The biaxial strain in the (0001) plane at which the maximum zone-centre phonon frequency without LO shift of Si (P6_3/mmc) reaches 491.2 cm⁻¹, within 0.9 cm⁻¹, is determined from calculations with PBEsol in VASP. Only the settings 0, +1.2, +2.4 and +3.6 % could be sampled in the runs.

The search is started at 0 %, which yields 503.4 cm⁻¹. A value that was too high was obtained at the extreme setting used first, so that only one side of the range was left to be searched. The calculation with +2.4 % gave 491.3 cm⁻¹. The result therefore agrees with the target of 491.2 cm⁻¹ within the tolerance, so no further runs were made. In total, two runs were required.